Among 15 crystals of space group C2/c, one with a minimum direct gap of 3.172 eV, within 0.100 eV, is to be found. Candidates are calculated one by one with PBEsol in Quantum ESPRESSO 7.5. From earlier calculations we already know the volume per atom of every candidate. These values are collected in the following table.

| candidate | volume per atom (Å³) |
|---|---|
| Si2SnO6 | 12.2 |
| BaS2 | 28.4 |
| NaCaBO3 | 12.3 |
| CsReN2F2 | 18.6 |
| Cd2P3I | 23.4 |
| NaLiV2O6 | 13.5 |
| BiSbO4 | 13.1 |
| Al2Ge2O7 | 11.6 |
| BiO2 | 14.1 |
| Ga2O3 | 12.9 |
| CO2 | 7.7 |
| SbO2 | 12.9 |
| Hg2P3Cl | 21.6 |
| MgZnSi2O6 | 10.9 |
| NiP2 | 14.2 |

For crystals of space group C2/c, earlier results suggest that the minimum direct gap tends to be smaller when the volume per atom is larger. We let this guide the search.

1. For the first candidate, CsReN2F2, we obtain a minimum direct gap of 1.153 eV.
2. The value falls short, which points to a crystal with a smaller volume per atom. For NaCaBO3 (volume per atom 12.3 Å³) the calculation yields 3.104 eV.

We have found the crystal we were looking for, which ends the search.